Calculations with PBEsol in SIESTA search 14 crystals that contain lanthanum for a formation energy of -1.908 eV/atom, within 0.100 eV/atom, one candidate at a time.

The following table reports the mean nearest-neighbour distance of each candidate as known from earlier calculations.

| candidate | structure | mean nearest-neighbour distance (Å) |
|---|---|---|
| La4BiSbO4 | P4/mmm | 2.611 |
| LaTaO4 | Cmmm | 2.049 |
| La2CdNiO6 | R-3 | 2.016 |
| LaScTaNbO8 | P2 | 1.974 |
| LaLuO3 | P2_1/m | 2.238 |
| La2Mg7Cd | C222 | 2.994 |
| RbSrLaWO6 | F-43m | 2.190 |
| La2ZnSiO6 | R-3 | 1.959 |
| NaLi2LaP2 | P-3m1 | 2.678 |
| Ba2LaNbO6 | P4/mmm | 2.266 |
| LaWO4 | Cmmm | 2.026 |
| KLaSn2O6 | I-42m | 2.180 |
| LaPt2GePb | Pmm2 | 2.723 |
| LaMgNO | P4/mmm | 2.340 |

Earlier results for crystals that contain lanthanum show that those with a larger mean nearest-neighbour distance mostly have a higher formation energy, and this guides the choice of the next candidate.

First in line is LaTaO4, with a calculated formation energy of -3.116 eV/atom. Too low, so we pick a crystal with a larger mean nearest-neighbour distance. The choice is LaMgNO, at 2.340 Å, which gives -1.946 eV/atom. The search therefore ends with this crystal, after two runs.